We search 12 films that contain carbon for an ionisation energy of 4.35 eV, within 0.20 eV, calculating one candidate at a time with r2SCAN in VASP. Earlier calculations already give the mean nearest-neighbour distance of each candidate, so we list them here.

```
candidate         crystal structure    film  mean nearest-neighbour distance (Å)
K2PtC2(11-20)                 P-3m1  10.2 Å                                2.033
KCSN(010)                      Pbcm   6.6 Å                                1.688
SiC(100)                       C2/m  14.9 Å                                1.733
SiGe2C(11-20)                  P3m1   3.5 Å                                1.970
TiSiC2(11-20)                  P3m1   4.9 Å                                1.865
Cs2PtC2(11-20)                P-3m1   8.6 Å                                2.154
LiC(100)                       Immm  10.9 Å                                1.712
GeC5(11-20)                    P3m1   8.3 Å                                1.567
MgAl2C2(10-11)                P-3m1   5.2 Å                                2.059
CsCSN(100)                     Pnma   7.9 Å                                1.795
CaC2(110)                    I4/mmm  10.8 Å                                1.696
Si2Ge2SnC(11-20)               P3m1   7.6 Å                                2.161
```

Here the mean nearest-neighbour distance helps us. For films that contain carbon, earlier results show that a larger mean nearest-neighbour distance mostly means a lower ionisation energy, so we pick candidates accordingly.

We try Cs2PtC2(11-20) first and find 2.06 eV. Since we're below the target, we try TiSiC2(11-20), with its smaller mean nearest-neighbour distance of 1.865 Å. It gives 4.29 eV. That is the one we want, so we stop the search after two runs.